We determine the share of Cd replaced by Mg for which the density of Cd3Cu3P4 (P-43m) comes to 5.75 g/cm³, within 0.10 g/cm³, by a sequence of calculations with SevenNet-0 in SevenNet 0.13.0. At settings other than 0, 33.3, 66.7 and 100 %, no runs could be done.

At 33.3 %, the first calculation yields 5.03 g/cm³.

Being too low, the result calls for a change of setting whose direction is not yet known. The run at 100 % gives 3.65 g/cm³.

Since the result departed from the target, the direction is reversed and the next run is at 0 %. It yields 5.70 g/cm³.

With this value the tolerance is met, and the search is complete.